I tried to determine the biaxial strain in the (0001) plane at which Ga8Se5S3 (P3m1) reaches a minimum direct gap of 0.876 eV, allowing a deviation of 0.050 eV. All runs were done with PBE+D3(BJ) in the unnamed plane-wave code. My calculations are limited to the settings -4.5, -3, -1.5 and 0 %.

I began with a run at −4.5 %, which gave 1.914 eV. Since I had started at one end of the range and the result was too high, I could only move in one direction. I chose −1.5 % next, and it gave 1.206 eV.

From a linear estimate based on the last two runs, the target should be at about −0.1 %. I ran the closest available setting, 0 %, and got 0.849 eV. Because this result is within the tolerance of the target, I did not need any further runs.